The question is at which biaxial strain in the (001) plane the minimum direct gap of WO3 (ReO3 type) reaches 1.550 eV. A tolerance of 0.009 eV is allowed. Calculations with PBEsol in GPAW answer it. Only the following settings can be computed: 0, +1, +2 and +3 %.

At +3 %, the first run yields 1.396 eV. An extreme setting was tried first. The value there is too low. Only one direction is left open. Setting +1 % is run next. It yields 1.533 eV. Right direction, too small a step. The next run goes further, to 0 %. It returns 1.577 eV. Setting 0 % and setting +1 % sit next to each other. Their results enclose 1.550 eV. Neither is within the tolerance. We report +1 %, which gives 1.533 eV. The target would be reached at about +0.6 % by linear interpolation.